The task is to find the biaxial strain in the (001) plane at which Cr2CoSe4 (C2/m) has a density of 6.36 g/cm³, within 0.02 g/cm³. Each trial is a PBEsol calculation in the unnamed plane-wave code. It should be borne in mind that the computations are limited to -1.5, 0, +1.5 and +3 %.

The first run, at +1.5 %, gives 6.49 g/cm³.

Our value is too high at this stage. Since stretching a crystal usually lowers its density, the next setting to try is +3 %, and it gives 6.37 g/cm³. The value is now close enough to 6.36 g/cm³, and no further runs are needed.